Shear strain between [001] and [110] required for a given band gap of ZnS (zinc blende)

At which shear strain between [001] and [110] does the band gap of ZnS (zinc blende) come to 2.02 eV, within 0.01 eV? Calculations with PBEsol, performed in FLEUR MaX-R8.1, are used to answer this. Calculations are available only at the following settings: 0, +1.2, +2.4 and +3.6 %.

At 0 %, the initial run gives 2.09 eV.

With the first run at the limit of the range giving too high a value, the remaining settings all lie on one side of it. Of these, +2.4 % is taken next. The result is 2.02 eV.

The result is close enough to the target, and the search stops after two runs.